Using WC in FLEUR, we look for the pressure that brings the minimum direct gap of GeC (wurtzite) to 2.872 eV, within 0.008 eV. Structures were not relaxed in these runs but taken from a prior relaxation with PBEsol. The runs are restricted to 0, 1.5, 3 and 4.5 GPa. No other settings can be used.

We start at 0 GPa, which gives 2.814 eV. With the first run at the end of the available range and its result too low, the search can only move one way. Next is 3 GPa, which gives 2.922 eV. A straight line through the last two runs reaches the target at about 1.6 GPa. The nearest available setting is 1.5 GPa, which gives 2.868 eV. That is close enough to the target of 2.872 eV, and the search stops after three runs.

All of the runs above are collected in the following table, in the order in which they were made.

| pressure (GPa) | minimum direct gap (eV) |
|---|---|
| 0 | 2.814 |
| 3 | 2.922 |
| 1.5 | 2.868 |